Which biaxial strain in the (001) plane gives VC (rock salt) a density of 6.10 g/cm³, allowing 0.02 g/cm³? The answer comes from calculations with PBEsol, run in Quantum ESPRESSO. Runs can only be done at -2, -1, 0, +1 and +2 %. Nothing in between is available.

The search begins at +1 %, with a result of 5.90 g/cm³.

The value so far is too low. Since stretching a crystal usually lowers its density, the next run moves to -1 %, which gives 6.09 g/cm³. The target of 6.10 g/cm³ is met within the tolerance, and the search finishes after two runs.